For PbS (rock salt), the share of S replaced by Te is sought at which its mean nearest-neighbour distance comes to 3.086 Å, within 0.010 Å, by means of PBE calculations performed with VASP. Calculations are available only at 0, 25, 50, 75 and 100 %, so the answer can be given only in terms of these settings.

The search begins at 75 %, where the calculation yields 3.227 Å. The value lies above the target, but one run alone cannot show which way to go, and a second run at 50 % therefore follows. It gives 3.161 Å.

A linear estimate from the two latest runs gives about 22 % for the target, and the nearest available setting, 25 %, produces 3.090 Å. Since this agrees with the target of 3.086 Å within the tolerance, no further runs are needed.